At which pressure does the band gap of Rb2S (antifluorite) reach 2.253 eV, within 0.020 eV? This is answered by calculations with LDA in ABINIT. Within this protocol, a run can be made at each of 0, 2, 4 and 6 GPa, and at no setting outside this list.

At 0 GPa, the starting point, the calculation gives 1.902 eV. The starting setting was the most extreme one available, and the value it produced was too low. It follows that the answer must lie among the settings on one side only. The next step therefore takes 2 GPa, with the result 2.054 eV.

The last two runs, joined by a straight line, point to roughly 4.6 GPa. The closest setting that can be used is 4 GPa, and it yields 2.167 eV. From the last two results a linear estimate of 5.5 GPa follows. The nearest available setting to this is 6 GPa, which gives 2.258 eV. The deviation from the target is now within the tolerance. The search therefore ends after four runs.

All runs of this procedure are summarised in the following table, in chronological order.

```
pressure (GPa)  band gap (eV)
0                       1.902
2                       2.054
4                       2.167
6                       2.258
```